Search over biaxial strain in the (0001) plane for a target band gap in Sc3InN4 (R-3m)

We search for the biaxial strain in the (0001) plane at which the band gap of Sc3InN4 (R-3m) reaches 0.746 eV within 0.002 eV, computing each run with PBE in Quantum ESPRESSO. The setup permits runs at -0.8, 0, +0.8 and +1.6 %. No intermediate or further settings enter the calculation.

We start at 0 % and obtain 0.694 eV. Too low. A single run gives no direction, so we add a run at +1.6 %, which yields 0.753 eV.

The runs at 0 % and +1.6 % enclose the target. We place the next run at +0.8 % and get 0.747 eV. With this result inside the tolerance around the target of 0.746 eV, the search concludes after three runs. The runs bracket 0.746 eV, and interpolation places it at approximately +0.785 %.